Which pressure gives V2RuMo (Heusler) a mean nearest-neighbour distance of 2.590 Å, within 0.001 Å, is the question here, and calculations with SCAN in VASP settle it. Runs are available at 0, 1.5, 3, 4.5 and 6 GPa and at no other settings.

Starting at 0 GPa, we find 2.610 Å. The current result is too high, and pressure usually brings the atoms closer together. The next run therefore uses 3 GPa and yields 2.600 Å. A linear estimate places the target at about 6.0 GPa. Taking the nearest available setting, 6 GPa, we obtain 2.590 Å. With this result inside the tolerance, the search concludes.

For reference, the table below gives the full sequence of runs described so far.

<table>
<tr><th>pressure (GPa)</th><th>mean nearest-neighbour distance (Å)</th></tr>
<tr><td>0</td><td>2.610</td></tr>
<tr><td>3</td><td>2.600</td></tr>
<tr><td>6</td><td>2.590</td></tr>
</table>